The target is an ionisation energy of 6.29 eV, with a tolerance of 0.06 eV. There are 14 films that contain selenium to choose from. Each ionisation energy comes from an LDA calculation in VASP 6.6.1. Geometries were taken from a PBE relaxation done beforehand.

Previously calculated values of the band gap are shown below. Each row is one candidate.

| candidate | crystal structure | film | band gap (eV) |
|---|---|---|---|
| Sn2Sb2Se5(010) | Cm | 11.8 Å | 0.9 |
| BiSeCl(001) | Pnma | 7.8 Å | 1.7 |
| Al2SeS(100) | Pmn2_1 | 5.6 Å | 0.5 |
| ZnCd2SeS2(11-20) | P3m1 | 8.3 Å | 1.5 |
| Si2SeO3(0001) | – | 7 Å, Se at the surface | 2.2 |
| Pb3SeS2(11-20) | P-3m1 | 8.6 Å | 1.2 |
| ZnSe2(110) | Pa-3 | 6.7 Å | 0.6 |
| Cd4SeS3(010) | Cm | 10.6 Å | 1.4 |
| GeSe2(110) | I-42d | 8.5 Å | 1.4 |
| Bi2Sb2Te3Se3(010) | Cm | 8.4 Å | 0.8 |
| Li2Nb2SeO5(10-11) | – | 9 Å, Se at the surface | 2.0 |
| Sn2SeS(100) | Pmn2_1 | 6.2 Å | 0.8 |
| Cd3SeS2(11-20) | P3m1 | 6.4 Å | 1.5 |
| ZnHgSe2(11-20) | P3m1 | 6.3 Å | 1.4 |

Earlier results for films that contain selenium show a trend. Those with a larger band gap mostly have a higher ionisation energy. This trend guides the choice of candidates. Candidate one is Li2Nb2SeO5(10-11). Its calculated ionisation energy is 6.85 eV. The last result is too high. A smaller band gap should help, so ZnCd2SeS2(11-20) (1.5 eV) is calculated. It gives 6.15 eV. The last two results, joined by a straight line, suggest a band gap of about 1.6 eV. BiSeCl(001) is nearest among those left, at 1.7 eV. It gives 6.27 eV. This crystal is the one that was searched for.